Here the question is which of 13 crystals that contain tellurium gives a band gap of 0.56 eV. A deviation of 0.04 eV is allowed. The band gap is calculated candidate by candidate, using PBEsol in the unnamed plane-wave code.

Earlier calculations give the formation energy of each candidate. The table lists them.

| candidate | structure | formation energy (eV/atom) |
|---|---|---|
| In4TeSeC2 | R3m | 0.446 |
| Hg4TeSe3 | P-43m | -0.185 |
| In3SbTe2 | Immm | -0.215 |
| Sc2Ag2TeSe3 | Fmm2 | -0.835 |
| Cu2B2Te3S | C2 | 0.044 |
| GaIn3Te4 | I422 | -0.212 |
| Mg3HgTeS3 | Cm | -0.989 |
| GeSn2Te2Se2 | C2/m | -0.219 |
| Mg2Zn5Te6S | R3m | -0.529 |
| PdPtTe4 | P2_1/c | -0.307 |
| Mg2Cd2HgTe2Se3 | P1 | -0.634 |
| Zn4PbTe5 | R3m | -0.315 |
| Al3AgAsPTe2 | I2_12_12_1 | -0.361 |

The choice is guided by earlier results. In crystals that contain tellurium, the formation energy and the band gap mostly move in opposite directions. A higher formation energy points to a smaller band gap.

The search begins with Hg4TeSe3. The band gap is 0.00 eV. The result is below the target. A crystal with a lower formation energy is needed. Mg2Cd2HgTe2Se3 has a formation energy of -0.634 eV/atom, and it gives 0.85 eV. A linear estimate from the last two results gives a formation energy of about -0.481 eV/atom. Mg2Zn5Te6S is nearest among those left. Its formation energy is -0.529 eV/atom, and it gives 0.72 eV. A straight line through the last two results puts the target at a formation energy of about -0.400 eV/atom. Among the crystals left, Al3AgAsPTe2 comes nearest, at -0.361 eV/atom. It gives 0.59 eV. The search ends here. This crystal is the one sought.